### Finding the biaxial strain in the (110) plane that gives Sr3Ru2SnO9 (P4/mmm) a chosen in-plane stress

For Sr3Ru2SnO9 (P4/mmm), we need the biaxial strain in the (110) plane at which its in-plane stress comes to -5.36 GPa within 0.50 GPa. We find it with MACE-MPA-0 runs in MACE. Any run has to use one of -2, -1, +1 and +2 %.

At -1 %, the first result is -2.66 GPa. The value so far is too high. Since more stretching needs more tensile stress, the next run uses -2 %, which gives -5.54 GPa. The target of -5.36 GPa is thus met within the tolerance after two runs. For exactly -5.36 GPa, interpolation between runs suggests about -1.94 %.